**Determination of the pressure that yields a prescribed change in volume per atom in BN (Fmm2)**

At which pressure does the change in volume per atom of BN (Fmm2) come to -5.9 %, within 0.4 %? This is determined below with GFN1-xTB in tblite 0.8.0. The settings considered here are restricted to 1, 2, 3 and 4 GPa.

A first calculation at 3 GPa gives -11.8 %. This value is too low, and a single run does not show in which direction to proceed, so a second run is made at 2 GPa. It gives -9.5 %. A linear estimate from the last two runs places the target near 0.4 GPa. The closest setting available is 1 GPa, and it yields -6.1 %. The result is therefore sufficiently close to the target of -5.9 %, and no further runs were needed.